Which of 11 films that contain chromium has a net spin moment per atom of 0.43 μB, within 0.05 μB? The net spin moment per atom is calculated with PBEsol in Quantum ESPRESSO 7.5, one candidate at a time.

The table below lists the candidates together with their mean nearest-neighbour distance, as obtained in earlier calculations.

| candidate | crystal structure | film | mean nearest-neighbour distance (Å) |
|---|---|---|---|
| Cr2SbTe(11-20) | P-6m2 | 6.0 Å | 2.658 |
| NbCrO4(100) | I-4m2 | 5.8 Å | 1.886 |
| CrFe2(001) | Fmmm | 17.8 Å | 2.398 |
| TaCrC2(10-10) | R-3m | 3.6 Å | 2.019 |
| TaCrO4(010) | Cmmm | 13.1 Å | 1.940 |
| CrAu3(111) | Cu3Au type | 7.0 Å | 2.830 |
| CrMo3C2N2(11-20) | P-3m1 | 4.2 Å | 2.010 |
| YCrO3(001) | Pnma | 10.4 Å | 1.996 |
| CrSn2(0001) | P6_422 | 7.4 Å | 2.827 |
| Cr2SeO3(100) | – | 9 Å, Se at the surface | 1.920 |
| ZnCrFeCo(110) | F-43m | 6.1 Å | 2.377 |

Earlier results for films that contain chromium show that a larger mean nearest-neighbour distance mostly goes with a larger net spin moment per atom. This is used to guide the choice of candidates. The first crystal calculated is TaCrO4(010), with a net spin moment per atom of 0.50 μB. Since the result is too high, a smaller mean nearest-neighbour distance is required. The candidate NbCrO4(100) (1.886 Å) gives 0.46 μB. The target, 0.43 μB, is met by this crystal, which is therefore the one sought.